For MgF2 (rutile), the biaxial strain in the (001) plane is varied until the minimum optical phonon frequency comes to 68 cm⁻¹, within 3 cm⁻¹. The calculations use r2SCAN+D3(BJ) in the unnamed code. Runs are possible at -3.6, -2.4, -1.2 and 0 % only.

The search begins at −3.6 %, which gives 18 cm⁻¹.

Because the first run sat at the edge of the range and its value was too low, the search can only move in one direction. −1.2 % is next and yields 66 cm⁻¹.

That meets the target of 68 cm⁻¹. Search complete.